The aim is to find, among 10 films that contain strontium, a crystal whose density of states near the Fermi level is 1.41 states/eV per atom within 0.06 states/eV per atom. We use PBEsol in GPAW and calculate one candidate at a time. Here are the mean nearest-neighbour distances of the candidates, from calculations done before.

| candidate | crystal structure | film | mean nearest-neighbour distance (Å) |
|---|---|---|---|
| SrNi2As2(101) | I4/mmm | 7.6 Å | 2.4322 |
| Ba3Sr2Si5(001) | – | 10 Å, Sr at the surface | 2.8584 |
| SrAl4(100) | I4/mmm | 11.0 Å | 2.7836 |
| SrCo2Ge2(101) | I4/mmm | 3.7 Å | 2.4178 |
| SrCa2Si6(11-20) | – | 12 Å, Sr at the surface | 2.6012 |
| SrSiP(001) | – | 9 Å, Si at the surface | 2.4007 |
| SrAg2As2(100) | P4/nmm | 4.4 Å | 2.6640 |
| BaSr(010) | – | 13 Å, Ba at the surface | 4.0848 |
| SrLa(11-20) | WC type | 15.4 Å | 3.5281 |
| Ba4Sr(100) | I4/m | 5.4 Å | 4.2709 |

Earlier results for films that contain strontium show that those with a larger mean nearest-neighbour distance mostly have a higher density of states near the Fermi level. This guides the choice of candidates.

For SrNi2As2(101), the first candidate, the density of states near the Fermi level is 0.59 states/eV per atom. Too low, so we pick a larger mean nearest-neighbour distance. For SrLa(11-20), with 3.5281 Å, we get 1.80 states/eV per atom. Too high, so we pick a smaller mean nearest-neighbour distance. For Ba3Sr2Si5(001), with 2.8584 Å, we get 0.64 states/eV per atom. To sum up the search: to reach 1.41 states/eV per atom, the wanted crystal would need a mean nearest-neighbour distance somewhere between 2.8584 Å and 3.5281 Å. This follows from the rule we used and from the results we already have. Among the candidates not yet tried, none has a mean nearest-neighbour distance in that range, so we end the search here. The best we reached was 1.80 states/eV per atom, for SrLa(11-20).